## Matching a required minimum direct gap among crystals of three elements

Goal: a minimum direct gap of 1.34 eV, within 0.10 eV, among 9 crystals of three elements. Candidates are run singly with r2SCAN in VASP. Structural relaxation was done separately, with PBEsol, before these runs.

Known mean atomic mass for all candidates is listed below.

\begin{tabular}{lr}
\hline
candidate & mean atomic mass (u) \\
\hline
Zr3Si3N8 (Pm) & 33.57 \\
CdZnS2 (P-6m2) & 60.48 \\
Ti3SnO8 (P3m1) & 32.53 \\
YAuS2 (P3m1) & 87.50 \\
KCdAs (P4/nmm) & 75.48 \\
Al3GaSe6 (R-3) & 62.45 \\
HfSn5N8 (F-43m) & 63.15 \\
TaAl3O7 (C222\_1) & 33.99 \\
BaSO4 (F-43m) & 38.90 \\
\hline
\end{tabular}

In earlier results for crystals of three elements, the mean atomic mass and the minimum direct gap mostly move in opposite directions. A candidate with a higher mean atomic mass is therefore expected to have a smaller minimum direct gap.

1. The search starts with YAuS2: minimum direct gap is 0.24 eV.
2. To raise the value, HfSn5N8 (mean atomic mass 63.15 u, so lower) is tried: 1.28 eV.

This is close enough to 1.34 eV. The crystal sought has been found after two runs.